It is to be determined at which biaxial strain in the (001) plane the mean nearest-neighbour distance of TaFeS4 (Cmmm) is 2.2852 Å, with a tolerance of 0.0006 Å. SevenNet-l3i5 calculations in SevenNet are used for this. The runs are limited to -0.5, 0, +0.5 and +1 %, and no other settings can be calculated.

A first run was made at 0 %, giving 2.2807 Å.

The result so far is too low. Given that stretching a crystal usually moves its atoms apart, the appropriate next setting is +1 %, and the value obtained with it is 2.2885 Å.

The linear estimate based on the last two runs is about +0.58 %. Since +0.5 % is the nearest available setting, it was chosen, giving 2.2851 Å.

This agrees with the target of 2.2852 Å within the tolerance. The search is therefore completed, after three runs.